The question was which strain along [111] under uniaxial stress brings the volume per atom of HfC (zinc blende) to 15.51 Å³, give or take 0.01 Å³. I answered it with rev-vdW-DF2 runs in CP2K 2026.2. We can only run it at -1.2, 0, +1.2 and +2.4 %.

The first run, at 0 %, gave 15.58 Å³.

We are too high at this point. It is known that stretching a crystal usually gives it more volume. That points to -1.2 %, which gives 15.52 Å³.

This lies within the tolerance of the target. The search took two runs.